This report tracks a search: we vary the pressure for LuNi2B2C (I4/mmm) until its density reaches 8.74 g/cm³ within 0.01 g/cm³, calculating with MACE-MPA-0 in MACE 0.3.16. We restrict the search to 0, 2, 4 and 6 GPa, since the setup allows runs at these settings only.

The first run, at 0 GPa, gives 8.58 g/cm³. The current value is too low, and pressure raises the density. The next run therefore uses 2 GPa and returns 8.66 g/cm³. By a linear estimate, the target lies at about 4.0 GPa. The run at 4 GPa, the nearest available setting, gives 8.74 g/cm³. The value is close enough to 8.74 g/cm³, so no further runs follow.